Calculations with MACE-MPA-0+D3(BJ) in MACE are used to find which of 13 crystals of space group P2_1/m has a maximum zone-centre phonon frequency without LO shift of 495.57 cm⁻¹ to within 20.00 cm⁻¹, treating one candidate at a time.

For each candidate, the mean nearest-neighbour distance has already been calculated. The values are as follows.

| candidate | mean nearest-neighbour distance (Å) |
|---|---|
| La2Si2O7 | 1.77 |
| TiVO4 | 1.82 |
| Lu2Si2O7 | 1.72 |
| LuYO3 | 2.22 |
| LaLuO3 | 2.24 |
| Ge2SnN4 | 1.87 |
| ZrS3 | 2.34 |
| ZnSnO2 | 2.10 |
| HfS3 | 2.33 |
| CuSO3 | 1.63 |
| AuSO3 | 1.67 |
| AgSO3 | 1.69 |
| LaLuS3 | 2.72 |

Earlier results show a trend for crystals of space group P2_1/m: those with a larger mean nearest-neighbour distance mostly have a lower maximum zone-centre phonon frequency without LO shift. Candidates are chosen with this in mind.

The search starts with LaLuS3, for which the calculation gives 335.88 cm⁻¹. As the value is too low, a candidate with a smaller mean nearest-neighbour distance is selected, namely ZrS3, with 2.34 Å. Its result is 490.47 cm⁻¹. This crystal is therefore the one sought, and the search ends here.